**Search of crystals that contain indium by bulk modulus**

We look for a crystal with a bulk modulus of 117.2 GPa, allowing 5.0 GPa. There are 11 candidates, all crystals that contain indium. The calculations use MACE-MPA-0 in MACE, one candidate at a time. Each candidate has a known mean nearest-neighbour distance from earlier calculations. See the table.

| candidate | mean nearest-neighbour distance (Å) |
|---|---|
| La2InCu (P4/mmm) | 3.2382 |
| MgIn2SnN4 (Pm) | 2.0969 |
| AlInCoRu (P4mm) | 2.6043 |
| Al3InAs2N2 (P3m1) | 2.0811 |
| YSc2InN4 (R-3m) | 2.3161 |
| AlGaInSb3 (Pmn2_1) | 2.7067 |
| YGa2InO6 (P-3m1) | 2.0120 |
| In3O4 (Fd-3m) | 2.2386 |
| Al2GaIn9As12 (Cm) | 2.5990 |
| AlGaIn2O6 (P-6m2) | 1.9824 |
| InP (rock salt) | 2.7633 |

We choose by mean nearest-neighbour distance. For crystals that contain indium, a larger mean nearest-neighbour distance has mostly gone with a lower bulk modulus.

1. La2InCu is calculated first. Its bulk modulus is 45.0 GPa.
2. The result is below the target. We pick a crystal with a smaller mean nearest-neighbour distance. This is AlGaInSb3, at 2.7067 Å. It gives 46.2 GPa.
3. That is too low. So a crystal with a smaller mean nearest-neighbour distance is next: MgIn2SnN4, with 2.0969 Å. It gives 123.1 GPa.
4. That is too high. So a crystal with a larger mean nearest-neighbour distance is next: In3O4, with 2.2386 Å. It gives 110.2 GPa.

Step back over the results. The rule and the values so far bound the mean nearest-neighbour distance from 2.0969 Å to 2.2386 Å. No untried candidate fits inside these bounds. Best value reached: 123.1 GPa, for MgIn2SnN4. Runs made in total: four runs.